### Setting the thickness of a film with (11-20) faces to match a wanted mean nearest-neighbour distance for Si2GeC (P3m1)

At what thickness of a film with (11-20) faces does Si2GeC (P3m1) reach a mean nearest-neighbour distance of 2.009 Å, to within 0.004 Å? To find out, we run PBEsol calculations in GPAW at several settings. Calculations are possible at 3.4, 5.1, 6.8 and 8.5 Å, and at no other settings.

At 5.1 Å, the first calculation comes out at 1.996 Å.
We are below the target, but one run does not give us a slope. At 3.4 Å, the next run gives 1.927 Å.
That moved away from the target. We go the other way, to 6.8 Å, and get 1.997 Å.
Still short of the target after a step in the right direction. At 8.5 Å, further along, the value is 2.010 Å.
Since the value is within the tolerance, the workflow stops at this point.